This memo covers a search through 8 crystals that contain tellurium for a density of 3.1 g/cm³, with a tolerance of 0.1 g/cm³. I run SevenNet-0 calculations in SevenNet 0.13.0 on one candidate at a time.

For each candidate I already have the mean atomic mass:

| candidate | mean atomic mass (u) |
|---|---|
| Hg4Te2SeS (Pm) | 146 |
| Zn2TeSe (P4/mmm) | 84 |
| Sc2TeSe2 (I-4m2) | 75 |
| KTeCN (Pbcm) | 48 |
| Cd3TeS2 (P3m1) | 88 |
| Mg6TeSeS4 (P3m1) | 40 |
| MgCd2Te3 (P3m1) | 105 |
| ZnCd3TeSe3 (R3m) | 96 |

Among crystals that contain tellurium, a higher mean atomic mass has mostly gone with a higher density in earlier results, so I chose the next candidate on that basis.

1. Starting with Zn2TeSe, I obtain a density of 6.5 g/cm³.
2. The value lies above the target, which points to a lower mean atomic mass. The next candidate is Mg6TeSeS4, with 40 u, and it yields 2.6 g/cm³.
3. A straight line through the last two results puts the target at a mean atomic mass of about 46 u. Of the remaining candidates, KTeCN comes nearest (48 u), and it gives 3.1 g/cm³.

That is within tolerance of the target, so this is the crystal the search was for.